# Adjusting the lattice parameter a of CsK2Sb (Heusler) by varying the pressure

We look for the pressure that brings the lattice parameter a of CsK2Sb (Heusler) to 8.001 Å within 0.030 Å, calculating with PET-OMat-S+D3(BJ) in UPET. Calculations are available only at the following settings: 0, 1.5, 3, 4.5 and 6 GPa.

Run 1 is made at 6 GPa. It gives 7.909 Å.

Because pressure usually shortens the lattice parameters, a result that is too low tells us which side to search next. The protocol takes 3 GPa and obtains 8.157 Å.

From the last two results a linear estimate of 4.9 GPa follows. The nearest available setting to this is 4.5 GPa, which gives 8.021 Å.

The deviation from the target is now within the tolerance. The search therefore ends after three runs.